The question was which of 8 crystals of space group R-3m that contain selenium had a longitudinal speed of sound of 3.325 km/s, within 0.070 km/s. We calculated the longitudinal speed of sound one candidate at a time, with PBE in GPAW 26.7.0.

The table below lists the known mean atomic mass of each candidate.

| candidate | mean atomic mass (u) |
|---|---|
| Ge2TeSe | 88 |
| Ge2SeS | 64 |
| Pb2TeSe | 155 |
| CdPbSe2 | 119 |
| SnPbSe2 | 121 |
| Hg2SeS | 128 |
| Sn2TeSe | 111 |
| Li4SeS | 23 |

Among crystals of space group R-3m that contain selenium, a higher mean atomic mass had mostly gone with a lower longitudinal speed of sound in earlier results. We used this to choose.

The first candidate was Sn2TeSe. Its longitudinal speed of sound came out as 3.672 km/s. The result was above the target. We chose Hg2SeS, whose mean atomic mass was higher at 128 u. It gave 3.033 km/s. Too low. The next candidate needed a lower mean atomic mass. CdPbSe2 had 119 u and gave 3.317 km/s. That result lay within the tolerance. This was the crystal looked for, found after three runs.